**Which of the crystals of space group Amm2 that contain tungsten has the wanted density?**

Here it is shown how one of 13 crystals of space group Amm2 that contain tungsten can be found with a density within 0.3 g/cm³ of 5.1 g/cm³. Each calculation is made with r2SCAN in the unnamed plane-wave code and covers a single candidate. Each candidate has a known mean atomic mass, and these values are listed in the following table.

<table>
<tr><th>candidate</th><th>mean atomic mass (u)</th></tr>
<tr><td>NbWSi2Ge2</td><td>80</td></tr>
<tr><td>Ti2Pd3WGe3</td><td>91</td></tr>
<tr><td>Ta2WN3</td><td>98</td></tr>
<tr><td>W4Si7Ge</td><td>84</td></tr>
<tr><td>TaWSi2Ge2</td><td>94</td></tr>
<tr><td>TiW2CN2</td><td>76</td></tr>
<tr><td>ZrW2MoN2</td><td>97</td></tr>
<tr><td>WSnO5</td><td>55</td></tr>
<tr><td>Ti3Al8W</td><td>45</td></tr>
<tr><td>K2TiWO6</td><td>41</td></tr>
<tr><td>VWSi2Ge2</td><td>73</td></tr>
<tr><td>ZrTiW2N2</td><td>89</td></tr>
<tr><td>NbW2CN2</td><td>83</td></tr>
</table>

From earlier results it is known that, for crystals of space group Amm2 that contain tungsten, the density is mostly higher when the mean atomic mass is higher. This rule, which is limited to crystals of space group Amm2 that contain tungsten, is followed here.

First, NbW2CN2 is calculated, and a value of 13.2 g/cm³ is found. This result is too high, so a crystal with a lower mean atomic mass is chosen next: Ti3Al8W, whose mean atomic mass is 45 u. It gives 4.9 g/cm³. This result lies within the tolerance, and the search among the crystals is stopped here after two runs.